Calculations with PET-OMat-S in UPET are used to find the share of Te replaced by S at which MgZnCd2Te4 (I-4) has a lattice parameter a of 6.117 Å, within 0.040 Å. The workflow accepts 0, 25, 50, 75 and 100 % as settings and no others.

Starting at 0 %, the run returns 6.483 Å. With the first run at an end of the range and its value too high, only one direction is left to explore. The workflow continues with 50 %: 6.126 Å. The target of 6.117 Å is met within the tolerance after two runs.